The task is to bring the change in volume per atom of Cd2AsCl (P3m1) to -4.58 %, within 0.60 %, by changing the pressure. Each run is a PBEsol calculation in GPAW 26.7.0. We can only run the calculation at 1.5, 3, 4.5 and 6 GPa. No other settings are available.

The first run, at 4.5 GPa, gives -15.22 %. Too low. With only one point, the direction is unclear. A run at 3 GPa gives -13.30 %. Still not there. We continue in the same direction to 1.5 GPa, which gives -4.95 %. The result lies within the tolerance of the target value. We stop.